This section looks for the strain along [001] under uniaxial stress that gives InAlSb2 (P-4m2) a minimum direct gap of 0.71 eV, within 0.01 eV. All runs use revPBE+D3(BJ) in GPAW. Atomic positions and cells were relaxed beforehand with LDA. Calculations are available only at -0.75, 0, +0.75 and +1.5 %.

At 0 %, the first run gives 0.77 eV. This value is too high. One run does not show which way to go. A second run is therefore made at +1.5 %. It gives 0.71 eV. The tolerance is met. The search took two runs in total.